At which biaxial strain in the (0001) plane does the density of GaIn3Sb2P2 (R3m) come to 5.016 g/cm³, within a tolerance of 0.010 g/cm³? To answer this, a series of r2SCAN calculations was run in the unnamed code. Calculations are available only at 0, +1.2, +2.4 and +3.6 %, so the answer can be given only in terms of these settings.

The search begins at 0 %, where the calculation yields 5.199 g/cm³.

It is established that stretching a crystal usually lowers its density. As the value found up to this point is too high, the search continued at +2.4 %, where the calculation gave 5.019 g/cm³.

This lies within the tolerance of the target, and the search therefore ends here.